### Finding the biaxial strain in the (001) plane at which Sn6Te3Se2S (C2/m) has the wanted density

The question for Sn6Te3Se2S (C2/m) is at which biaxial strain in the (001) plane its density reaches 6.372 g/cm³, within 0.006 g/cm³. We answer it with PET-OMAD-S calculations in UPET. Only the settings -1, 0, +1 and +2 % are available for runs.

The first run, at 0 %, gives 6.332 g/cm³. Our current value was too low. Physics helps here: stretching a crystal usually lowers its density. That fixes the side of the next setting, -1 %, and the run there gave 6.372 g/cm³. The value is within the tolerance, and we stopped the search at this point, after two runs in total.